## TiO2 (P4_2/mnm): share of Ti replaced by Hf required for a specified lattice parameter c

Calculations with MACE-MPA-0 in MACE 0.3.16 are used to find the share of Ti replaced by Hf at which TiO2 (P4_2/mnm) has a lattice parameter c of 3.093 Å, within 0.010 Å. Runs are available only at the following settings: 0, 25, 50, 75 and 100 %.

The search starts at 100 %, where the result is 3.225 Å. With the first run at an end of the range and its value too high, only one direction is left to explore. The workflow continues with 50 %: 3.097 Å. The target of 3.093 Å is met within the tolerance after two runs.